Using SIESTA 5.4.2 at the PBE+SOC level, we search for the pressure at which the lattice parameter c of SrTiO3 (P4mm) equals 3.856 Å within 0.006 Å. The set of settings at which runs were possible comprises 0, 5, 10, 15 and 20 GPa and no others.

The search starts at 0 GPa and returns 3.968 Å. The value obtained so far is too high. Since pressure usually shortens the lattice parameters, the next run used 10 GPa, which gave 3.874 Å. The change was in the correct direction yet insufficient. Continuing to 15 GPa yields 3.845 Å. The target of 3.856 Å lies between the results for 10 GPa and 15 GPa, which are neighbouring settings, but neither result falls within the tolerance. The closer of the two is 15 GPa, at 3.845 Å. Linear interpolation between them reaches the target at approximately 13.1 GPa.

The following table summarises all runs in the order in which they were performed.

| pressure (GPa) | c (Å) |
|---|---|
| 0 | 3.968 |
| 10 | 3.874 |
| 15 | 3.845 |